The task was to determine at which strain along [001] under uniaxial stress TaP (I4_1md) has a mean nearest-neighbour distance of 2.5217 Å to within 0.0010 Å. I answered it with r2SCAN runs in GPAW 26.7.0. The available settings are limited to -2, -1, 0, +1 and +2 %, and I have no runs at any other value.

At 0 %, the first result was 2.5287 Å.

The value so far is too high. Since stretching a crystal usually moves its atoms apart, I moved to -1 %, which gave 2.5223 Å.

The result lies within the tolerance of the target, so no further runs are needed.